Which of 10 crystals with the wurtzite structure has a lattice parameter c of 4.980 Å, within 0.090 Å? The lattice parameter c is calculated with SevenNet-0 in SevenNet 0.13.0, one candidate at a time. The candidates and their known mean atomic masses:

<table>
<tr><th>candidate</th><th>mean atomic mass (u)</th></tr>
<tr><td>GaSb</td><td>95.74</td></tr>
<tr><td>InSb</td><td>118.29</td></tr>
<tr><td>AlP</td><td>28.98</td></tr>
<tr><td>BeSe</td><td>43.99</td></tr>
<tr><td>AlN</td><td>20.49</td></tr>
<tr><td>GaN</td><td>41.87</td></tr>
<tr><td>CuH</td><td>32.28</td></tr>
<tr><td>GaP</td><td>50.35</td></tr>
<tr><td>ZnTe</td><td>96.49</td></tr>
<tr><td>HgSe</td><td>139.78</td></tr>
</table>

Guide for crystals with the wurtzite structure, from earlier results: a higher mean atomic mass mostly comes with a larger lattice parameter c.

1. The search starts with GaSb, which gives 7.190 Å.
2. That is too high, so a crystal with a lower mean atomic mass is next: AlN, at 20.49 u. It gives 5.015 Å.

The match to 4.980 Å identifies this crystal as the one sought. Two runs were made in all.